The following question is considered: at which biaxial strain in the (001) plane is an effective hole mass of 2.48 mₑ obtained for Li3TaTe4O12 (P1), within 0.01 mₑ? It is answered by calculations with PBE in GPAW 26.7.0. The settings open to calculation are restricted to -2.25, -1.5, -0.75 and 0 %.

A value of 2.36 mₑ results from the first run, at 0 %.

A value that is too low was obtained in the first run, which used the end point of the range of settings. The remaining settings all lie on one side of it, and −0.75 % is taken next. It gives 2.40 mₑ.

If the last two runs are joined by a straight line, the target is reached at about −2.25 %. The nearest setting that can be used is −2.25 %, where the value is 2.60 mₑ.

A linear estimate from the last two runs places the target at about −1.35 %. The run is therefore made at −1.5 %, the nearest available setting, and yields 2.48 mₑ.

With this result the target of 2.48 mₑ is reached within the tolerance, and the search is ended.